Task: find the pressure at which the band gap of Li7AuO4 (R-3m) reaches 2.79 eV, within 0.02 eV. Each trial is a PBE calculation in SIESTA 5.4.2. Keep in mind that calculations are possible at 0, 4, 8 and 16 GPa only.

A first calculation at 0 GPa yields 2.54 eV. Since the starting setting was an extreme one and its result came out too low, the search can only move in one direction. Trying 4 GPa gives 2.69 eV. The last two runs, joined by a straight line, point to about 6.7 GPa. At 8 GPa, the nearest setting available, the result is 2.80 eV. Since this is within the tolerance, no further runs are needed. In total the search took three runs.

All the runs from this section are collected in the following table, in the order they were carried out.

```
pressure (GPa)  band gap (eV)
0                        2.54
4                        2.69
8                        2.80
```